Exercise: matching a band gap within a set of crystals of space group Fm-3m

Using PySCF 2.15.1 and WC, the band gap of 11 crystals of space group Fm-3m is calculated candidate by candidate until one reaches 1.4 eV within 0.1 eV. All geometries come from an earlier relaxation with PBE. The mean atomic mass of each candidate is already known and listed below.

| candidate | mean atomic mass (u) |
|---|---|
| Cs2HfCl6 | 73 |
| Cs2SnCl6 | 66 |
| TiSnPb2O6 | 68 |
| Cs2PbCl6 | 76 |
| ScTaPb2O6 | 74 |
| Cs2GeCl6 | 61 |
| TaNb3 | 115 |
| Ba2TaBiO6 | 76 |
| Ba2TiSnO6 | 54 |
| ScTaPb2Se6 | 111 |
| Sr2TiSnO6 | 44 |

For crystals of space group Fm-3m, a higher mean atomic mass mostly goes with a smaller band gap, as earlier results show. We use this to choose.

To start, we take Cs2HfCl6, which gives 4.2 eV. To bring the value down, TaNb3 is calculated (mean atomic mass 115 u, higher): 0.0 eV. To bring the value up, the next candidate has a lower mean atomic mass: Cs2PbCl6 (76 u). It returns 1.4 eV. With this crystal the search ends after three runs.